We determine, with HSE06@PBE in GPAW 26.7.0, the share of Te replaced by S at which PtTe2 (single layer) attains an ionisation energy of 4.87 eV to within 0.06 eV. All crystal structures had been relaxed with PBE prior to these calculations. Calculations are available only at 0, 50, 75 and 100 %.

The first run, at 75 %, gives 6.02 eV. Too high, but the trend is not yet known. A second run at 0 % yields 4.90 eV. This is within tolerance of the target, and no further runs are needed.